Goal: find, among 12 crystals that contain germanium, a crystal whose formation energy is -2.2108 eV/atom within 0.0900 eV/atom. Calculations use SevenNet-0 in SevenNet, one candidate at a time.

For guidance, the table gives the known mean atomic mass of every candidate.

| candidate | structure | mean atomic mass (u) |
|---|---|---|
| SiGe3O8 | C2 | 31 |
| GeSb2Te2Se2 | I-4m2 | 104 |
| Ge3Te2Se | I4/mmm | 92 |
| SiGeSn2O8 | C2 | 39 |
| GeC | P3m1 | 42 |
| Ni4SiGe | P-6m2 | 56 |
| NiPdGe2 | P2_1/m | 78 |
| Rb2GeF6 | Fm-3m | 40 |
| SiGeO4 | P-6m2 | 27 |
| Hf6GeSnC6 | R3m | 95 |
| Ca6Ge2SO | Fm-3m | 43 |
| Ti2GeSnO8 | P3 | 35 |

For crystals that contain germanium, past results show a higher mean atomic mass usually together with a higher formation energy. Candidates are picked accordingly. First candidate: SiGeSn2O8, with a formation energy of -1.8051 eV/atom. Above target, so the next pick is SiGeO4, whose mean atomic mass, 27 u, is lower. Result: -2.1875 eV/atom. Found it. This crystal meets the tolerance after two runs.